### Searching crystals that contain aluminium for a target formation energy

The task is to find, among 10 crystals that contain aluminium, one with a formation energy of -0.47 eV/atom within 0.06 eV/atom. Candidates are calculated one after another using WC in GPAW. The following table gives the mean nearest-neighbour distance for each candidate, as found in earlier calculations.

| candidate | mean nearest-neighbour distance (Å) |
|---|---|
| Mn2AlCo4Ge (P4/mmm) | 2.448 |
| AlInSbAs (R3m) | 2.552 |
| Al3GaAs2P2 (P-4m2) | 2.406 |
| ScAlN2 (R-3m) | 2.112 |
| Al3SbAs2 (P3m1) | 2.492 |
| Al2SbP (P4/mmm) | 2.699 |
| YAl2N3 (P-3m1) | 2.140 |
| LaAlGe (P-6m2) | 2.749 |
| BaZrAl2O6 (P4/mmm) | 2.001 |
| Al2SbAs (P-4m2) | 2.532 |

In earlier results for crystals that contain aluminium, crystals with a larger mean nearest-neighbour distance have usually had a higher formation energy. The search makes use of this trend.

1. The first candidate is Al2SbAs, whose formation energy comes out at -0.27 eV/atom.
2. To bring the value down, we pick a crystal with a smaller mean nearest-neighbour distance: Al3SbAs2, at 2.492 Å. This gives -0.32 eV/atom.
3. Too high. A smaller mean nearest-neighbour distance should help, so Mn2AlCo4Ge is next, with a mean nearest-neighbour distance of 2.448 Å. It gives -0.32 eV/atom.
4. This is too high, so the next candidate should have a smaller mean nearest-neighbour distance: YAl2N3, with 2.140 Å. It gives -1.29 eV/atom.
5. A straight line through the last two results puts the target at a mean nearest-neighbour distance of about 2.400 Å. Of the remaining candidates, Al3GaAs2P2 comes nearest (2.406 Å), and it gives -0.47 eV/atom.

That matches the target of -0.47 eV/atom within the tolerance, and the search is complete after five runs.